## Setting the volume per atom of Si4SnC5 (I-4m2) through the biaxial strain in the (100) plane

This section determines, by calculation with PBEsol in VASP, the biaxial strain in the (100) plane that gives Si4SnC5 (I-4m2) a volume per atom of 11.023 Å³ to within 0.060 Å³. At settings other than -3, -1.5, 0, +1.5 and +3 %, no runs could be done.

The first run, at +1.5 %, gives 11.617 Å³. The current result is too high, and stretching a crystal usually gives it more volume. This fixes the side on which the next setting is chosen. At -1.5 % the calculation gives 11.059 Å³. The result therefore agrees with the target of 11.023 Å³ within the tolerance, and no further run is needed.